The goal is a minimum direct gap of 2.072 eV for BaSrTi2O6 (P4mm), within 0.008 eV. We vary the strain along [110] under uniaxial stress and calculate each setting with PBEsol in VASP 6.6.1. We pick the answer from -1.6, -0.8, 0, +0.8 and +1.6 %, because those are the only settings we can run.

We start at 0 % and get 2.213 eV. Since the value is too high and one point gives no direction, we add a run at −1.6 %, which yields 2.221 eV. Since that step goes the wrong way, we try +0.8 %, on the other side, which gives 2.139 eV. We keep going the same way and try +1.6 %, which gives 2.068 eV. The result falls within the tolerance, and we stop after four runs. An interpolation between the runs gives about +1.555 % for exactly 2.072 eV.